## Which of the crystals that contain palladium meets a target Debye temperature

To find a Debye temperature of 466.24 K, within 10.00 K, among 14 crystals that contain palladium, we evaluate the candidates one at a time with PBEsol in Quantum ESPRESSO. For each candidate, earlier calculations already provide the volume per atom. The following table summarises these values.

```
candidate	volume per atom (Å³)
Li2AlPd (F-43m)	13.74
CaPd (CsCl type)	20.78
AuPd (P4/mmm)	15.72
SrPd5 (P6/mmm)	18.11
Pd3Ru (Cu3Au type)	14.27
Li2PdO2 (Immm)	10.27
Be5Pd (F-43m)	8.79
PdGe2 (fluorite)	17.83
PdPtGe (I-4m2)	16.22
KPdF3 (cubic perovskite)	15.13
TiPdSi (half-Heusler)	16.35
YPd3 (Cu3Au type)	16.73
PdP2 (C2/c)	16.41
NbPd3 (I4/mmm)	15.00
```

The search draws on a trend among crystals that contain palladium: in earlier results, those with a larger volume per atom mostly show a lower Debye temperature.

For the first candidate, TiPdSi, the calculation gives 419.46 K.

Too low, so we pick a crystal with a smaller volume per atom. The choice is AuPd, at 15.72 Å³, which gives 241.65 K.

The result for AuPd runs against the rule of thumb and moves away from the target. Since the volume per atom is not the whole story, the search carries on. To raise the result, the next candidate is Li2PdO2, whose volume per atom of 10.27 Å³ is smaller. It gives 470.09 K.

This crystal is the one the search looks for, so the search ends.